At what pressure does the lattice parameter c of CrMoS3O3 (Pm) equal 5.243 Å to within 0.020 Å? This is determined by PBE+D3(BJ) calculations in VASP. Calculations are available only at the following settings: 0, 1.5, 3 and 4.5 GPa.

At 1.5 GPa the calculation yields 5.357 Å.

The current result is too high, and pressure usually shortens the lattice parameters. The search therefore moves to 3 GPa. Result: 5.253 Å.

The deviation from 5.243 Å is within the tolerance. The search is complete after two runs.